## SiGeSn2O8 (Cmmm): pressure required for a specified lattice parameter c

The task is to find the pressure at which the lattice parameter c of SiGeSn2O8 (Cmmm) reaches 6.050 Å, within 0.002 Å. Each run is a SevenNet-0 calculation in SevenNet. Only the settings 0, 2, 4 and 8 GPa are supported for runs.

The search starts at 0 GPa, where the result is 6.061 Å.

The current value is too high. Since pressure usually shortens the lattice parameters, the next run uses 4 GPa, which gives 6.037 Å.

Drawing a straight line through the last two results puts the target near 1.8 GPa. The next run uses 2 GPa and gives 6.049 Å.

The result matches the target 6.050 Å within the tolerance, so no further runs are needed.